Using VASP with rev-vdW-DF2, we calculate the formation energy of 12 crystals of space group Cm one at a time, until one reaches -0.68 eV/atom within 0.03 eV/atom.

From earlier calculations, the mean nearest-neighbour distance of each candidate is already known. The values are listed below.

| candidate | mean nearest-neighbour distance (Å) |
|---|---|
| Sn4Sb3AsTe8S2 | 2.98 |
| Ga4Se3S | 2.43 |
| NbMoSn2Se3S5 | 2.50 |
| MgPbS2 | 2.55 |
| MgPbSe2 | 2.68 |
| Sb4Te3S3 | 2.82 |
| Sn3Sb6Te11Se | 3.04 |
| In2SeS | 2.62 |
| AlIn7Te8 | 2.80 |
| Ge4Se3S | 2.52 |
| TaWTe2S2 | 2.54 |
| Sn7PbO8 | 2.16 |

To choose among the candidates, we use a trend seen in earlier results for crystals of space group Cm: those with a larger mean nearest-neighbour distance mostly show a higher formation energy. We begin with NbMoSn2Se3S5, which gives -0.58 eV/atom. The result is above the target. We therefore choose a candidate with a smaller mean nearest-neighbour distance, namely Ga4Se3S at 2.43 Å, and obtain -0.60 eV/atom. This is too high, so we turn to a crystal with a smaller mean nearest-neighbour distance: Sn7PbO8, whose mean nearest-neighbour distance is 2.16 Å. It gives -1.32 eV/atom. So the search ends without a match. Taking the results so far together with the rule that guided the search, the crystal we want should have a mean nearest-neighbour distance between 2.16 Å and 2.43 Å, yet none of the candidates we have not tried falls in that range. The closest we came was Ga4Se3S, at -0.60 eV/atom.